The task is to find, among 15 films with (11-20) faces, one with an electron affinity of 4.410 eV, give or take 0.050 eV. Each candidate is calculated in turn with PBE in VASP 6.6.1. Before these calculations, the structures had already been relaxed with PBEsol.

The following table shows the band gap of each candidate. These values come from earlier calculations.

```
candidate           crystal structure                   film  band gap (eV)
SiGe3(11-20)                     P3m1        7.9 Å, H-capped          1.433
Al3GaO6(11-20)                    R-3                  9.7 Å          3.164
La2O3(11-20)                    P-3m1                  5.9 Å          2.340
CdHgTeS(11-20)                      –  9 Å, S at the surface          0.592
LiGaS2(11-20)                    P3m1                 15.2 Å          1.438
AlIn2As3(11-20)                  P3m1                  8.4 Å          1.156
Si2Ge(11-20)                     P3m1        5.8 Å, H-capped          1.509
Be3CdSeS3(11-20)                  R3m                  9.0 Å          1.750
Al2PN(11-20)                      R3m                 10.3 Å          0.805
Al2BiAs(11-20)                   P3m1                  8.5 Å          0.992
VGe2Sb(11-20)                     R3m                  3.6 Å          0.299
In2SbP(11-20)                     R3m                  6.6 Å          0.297
Zn2Cd3Se2S3(11-20)                R3m                  6.1 Å          1.849
B2PN(11-20)                      P3m1                  7.2 Å          0.975
Pb5TeSeS3(11-20)                  R3m                  4.3 Å          1.552
```

Earlier results for films with (11-20) faces show a pattern. Those with a larger band gap mostly have a smaller electron affinity. That helps steer the search.

1. We start with Si2Ge(11-20). The calculation gives 3.261 eV.
2. That is too low, so the next candidate should have a smaller band gap. The choice is VGe2Sb(11-20), whose band gap is 0.299 eV. It gives 4.402 eV.

It lies within the tolerance, so this is the crystal that was sought. The search took two runs.